Among 12 crystals that contain caesium, the aim was to find one with a longitudinal speed of sound of 3.493 km/s, within 0.090 km/s. Each candidate was calculated separately with PBE in Quantum ESPRESSO 7.5. For each candidate, the volume per atom was known from earlier calculations. The values were as follows.

```
candidate         structure  volume per atom (Å³)
CsTlBr2               P-3m1                  44.2
CsPbBrCl2            P4/mmm                  39.5
Cs2SiF6               Fm-3m                  20.8
CsRbSnBr6             F-43m                  38.2
Cs2TiF6               P-3m1                  19.9
CsCaF3     cubic perovskite                  19.2
CsKGaAgF6             F-43m                  17.2
CsRbSnI6              F-43m                  47.5
Cs2NaInF6             Fm-3m                  18.7
CsRbSnCl6             F-43m                  32.9
CsSrF3     cubic perovskite                  22.4
CsNa3F4               Pm-3m                  18.9
```

Since earlier results for crystals that contain caesium mostly paired a larger volume per atom with a lower longitudinal speed of sound, this was used to decide which candidate to try. The first calculation was for Cs2TiF6, and the result was 2.620 km/s. This was too low, so a crystal with a smaller volume per atom was chosen next: CsKGaAgF6, whose volume per atom was 17.2 Å³. It gave 3.521 km/s. Since this was close enough to 3.493 km/s, this crystal was the one looked for and the search ended after two runs.